Selecting from films that contain zirconium by ionisation energy

This search asks which of 13 films that contain zirconium has an ionisation energy of 7.8 eV, within 0.2 eV. We calculate the ionisation energy with r2SCAN in the unnamed code, one candidate at a time.

From earlier calculations, the mean nearest-neighbour distance of every candidate is known:

```json
[
  {"candidate": "Zr5Ti5Se2O18(100)", "crystal structure": "–", "film": "10 Å, Se at the surface", "mean nearest-neighbour distance (Å)": 1.97},
  {"candidate": "ZrSO(101)", "crystal structure": "P4/nmm", "film": "9.3 Å", "mean nearest-neighbour distance (Å)": 2.27},
  {"candidate": "ZrGeO4(010)", "crystal structure": "Cmmm", "film": "6.8 Å", "mean nearest-neighbour distance (Å)": 1.90},
  {"candidate": "Ba2ZrO4(100)", "crystal structure": "I4/mmm", "film": "8.3 Å", "mean nearest-neighbour distance (Å)": 2.22},
  {"candidate": "SrZrO2(11-20)", "crystal structure": "R3m", "film": "5.4 Å", "mean nearest-neighbour distance (Å)": 2.07},
  {"candidate": "Sr2ZrTiO6(100)", "crystal structure": "I4/m", "film": "5.6 Å", "mean nearest-neighbour distance (Å)": 2.01},
  {"candidate": "ZrTiO4(100)", "crystal structure": "Pmma", "film": "9.7 Å", "mean nearest-neighbour distance (Å)": 1.94},
  {"candidate": "ZrGeTe(100)", "crystal structure": "P4/nmm", "film": "7.7 Å", "mean nearest-neighbour distance (Å)": 2.79},
  {"candidate": "Li2MgZrO4(100)", "crystal structure": "I-4m2", "film": "8.4 Å", "mean nearest-neighbour distance (Å)": 2.04},
  {"candidate": "Zr2SeO3(010)", "crystal structure": "–", "film": "10 Å, Se at the surface", "mean nearest-neighbour distance (Å)": 2.21},
  {"candidate": "SrZrTiPbO6(100)", "crystal structure": "I-4", "film": "5.7 Å", "mean nearest-neighbour distance (Å)": 1.98},
  {"candidate": "Zr5Ti5S2O18(100)", "crystal structure": "–", "film": "10 Å, S at the surface", "mean nearest-neighbour distance (Å)": 1.96},
  {"candidate": "Zr2TaSiC4(11-20)", "crystal structure": "P3m1", "film": "6.8 Å", "mean nearest-neighbour distance (Å)": 2.00}
]
```

Earlier results for films that contain zirconium show that those with a larger mean nearest-neighbour distance mostly have a lower ionisation energy. This guides the choice among the candidates.

First, we calculate Li2MgZrO4(100) and obtain 5.5 eV. Since the value is too low, we move to a smaller mean nearest-neighbour distance and calculate ZrGeO4(010) (1.90 Å), which yields 7.8 eV. This crystal meets the target, and the search ends.